# Searching crystals that contain zirconium for a crystal with a chosen mean nearest-neighbour distance

One of 8 crystals that contain zirconium is wanted with a mean nearest-neighbour distance of 1.96 Å, within 0.03 Å. Candidates are calculated one at a time with PBE, using VASP 6.6.1. Each candidate comes with a known mean atomic mass, collected in the table below.

| candidate | structure | mean atomic mass (u) |
|---|---|---|
| ZrRu | CsCl type | 96.15 |
| ZrSi3C4 | P3m1 | 27.94 |
| ZrAg2WS6 | R3 | 68.32 |
| ZrSnSe2S2 | C2 | 72.00 |
| Sc2Zr2GaIn | P-6m2 | 76.15 |
| ZrMn2SnO6 | R3 | 41.58 |
| ZrTa2WSi4 | Pmm2 | 93.66 |
| Ba2ZrTiO6 | Pmm2 | 50.97 |

Past results for crystals that contain zirconium suggest that a higher mean atomic mass mostly comes with a larger mean nearest-neighbour distance. The search leans on that tendency when picking candidates. First in line is Sc2Zr2GaIn, with a calculated mean nearest-neighbour distance of 2.91 Å. Since the value is above the target, the search moves to a crystal with a lower mean atomic mass, namely ZrSi3C4 (27.94 u), which gives 1.95 Å. That falls inside the tolerance, so this is the crystal the search set out to find.